The pressure required for Nb (bcc) to have a mean nearest-neighbour distance of 2.811 Å, within a tolerance of 0.002 Å, is found through a series of PET-OMAD-S calculations in UPET 0.3.1. Calculations are available only at the settings 0, 2, 4, 6 and 8 GPa.

The first run, at 0 GPa, gives 2.835 Å. The value obtained so far is too high. Since pressure usually brings the atoms closer together, the next run uses 4 GPa, which gives 2.811 Å. With the result inside the tolerance, the search is complete after two runs.